Below, 9 crystals that contain germanium are examined one at a time until one has a refractive index within 0.01 of 2.18. Each refractive index is calculated with PBEsol in the unnamed plane-wave code.

The minimum direct gap of each candidate is known from earlier calculations and is listed below.

| candidate | structure | minimum direct gap (eV) |
|---|---|---|
| Si2GeN4 | P1 | 3.723 |
| ZnGeO3 | R3c | 1.665 |
| ThGeO4 | I4_1/a | 4.084 |
| Si2Ge3SnN8 | Pm | 2.233 |
| SiGeO4 | P2 | 4.260 |
| HfGeO4 | C2/m | 3.726 |
| Mg2SiGeN4 | Pc | 3.608 |
| Mg2TiGeO6 | C2/m | 2.463 |
| Si4GeC5 | I-4 | 1.970 |

Among crystals that contain germanium, a larger minimum direct gap has mostly gone with a lower refractive index in earlier results. We use this to pick the next candidate.

The first candidate is Si2Ge3SnN8, whose refractive index comes out at 2.25. The result lies above the target, so the search moves to a larger minimum direct gap. Mg2TiGeO6, at 2.463 eV, gives 2.21. The value is too high, which points to a larger minimum direct gap. The next choice, Mg2SiGeN4 at 3.608 eV, yields 2.17. This crystal meets the target of 2.18, and the search stops after three runs.